**Search over share of Ge replaced by Si for a target density in Ge (diamond)**

For Ge (diamond), the share of Ge replaced by Si was sought at which the density equalled 2.74 g/cm³ to within 0.10 g/cm³. All runs used r2SCAN in the unnamed code. The calculations could be set up at 0, 37.5, 62.5, 87.5 and 100 % and at no other settings.

The starting point was 0 %. The result was 5.28 g/cm³.
The initial setting was at one end of the range, and the result was too high. All remaining candidates lay on one side of it. The next run used 37.5 % and gave 4.28 g/cm³.
A straight line through the last two runs reached the target at about 95 %. The nearest available setting was 100 %, which gave 2.31 g/cm³.
By linear estimate from the two latest runs, the target lay near 86 %. The next run used 87.5 % and gave 2.73 g/cm³.
That value lay within the tolerance, and the search was closed.

All runs from the steps above were collected in the table below, earliest first.

| share replaced (%) | density (g/cm³) |
|---|---|
| 0 | 5.28 |
| 37.5 | 4.28 |
| 100 | 2.31 |
| 87.5 | 2.73 |